Among 10 crystals with the cubic perovskite structure, one with an effective electron mass of 0.16 mₑ within 0.01 mₑ is sought. Candidates are calculated one after the other with SCAN using VASP.

Previous calculations have established the band gap of each candidate. The table below presents these values.

| candidate | band gap (eV) |
|---|---|
| RbPbBr3 | 1.89 |
| CsCaBr3 | 5.17 |
| SrZrO3 | 3.88 |
| MgTiO3 | 2.34 |
| TiGeO3 | 2.29 |
| CsGeCl3 | 0.96 |
| CsZnF3 | 4.49 |
| CsGeI3 | 0.48 |
| PbZrO3 | 2.67 |
| CsPbBr3 | 1.90 |

Among crystals with the cubic perovskite structure, a larger band gap has generally been found to accompany a larger effective electron mass in earlier results. The selection of candidates is guided accordingly.

The search begins with MgTiO3, for which the calculation gives 0.34 mₑ.

To lower the result, a candidate with a smaller band gap is selected, namely CsGeI3 (0.48 eV). It yields 0.08 mₑ.

The straight line defined by the last two results reaches the target at a band gap of approximately 1.05 eV. The next calculation is therefore made for CsGeCl3, whose band gap of 0.96 eV is closest, and gives 0.17 mₑ.

With this result, the crystal sought has been found, the target of 0.16 mₑ having been met after three runs.